# Crystals of space group P2/c: looking for a suitable Debye temperature

To find a crystal with a Debye temperature of 486.95 K (within 10.00 K) among 12 crystals of space group P2/c, I ran PBEsol calculations in the unnamed code, one candidate after another. The mean atomic mass of each candidate, which was already available, is shown in the table that follows.

```
candidate  mean atomic mass (u)
AlGaCu2O4                 35.97
NbGaO4                    37.77
ScNbO4                    33.64
YNbO4                     40.97
NbTlO4                    60.21
ScTaO4                    48.32
TaInO4                    59.96
MgWSe4                    87.34
MgWS4                     56.06
LaTaO4                    63.98
LaNbO4                    49.30
TaGaO4                    52.44
```

Within crystals of space group P2/c, earlier results point to a lower Debye temperature for those with a higher mean atomic mass in most cases, so I used that as a guide. I started with NbGaO4, which came out at 553.57 K. With the result too high, I turned to ScTaO4, which has a higher mean atomic mass (48.32 u), and obtained 482.50 K. This crystal fits the target, so no further candidates needed checking.